For AlGa2As3 (P3m1), the band gap is to be brought to 0.416 eV within 0.030 eV by choosing the biaxial strain in the (0001) plane. Runs use PBEsol in VASP. The choice is restricted to -1.5, 0, +1.5 and +3 %.

First run at 0 %: the result is 0.721 eV. The value is above the target. With only one run the direction is unclear, so +1.5 % is tried next, giving 0.432 eV. That meets the target of 0.416 eV within the tolerance, so no further runs are needed.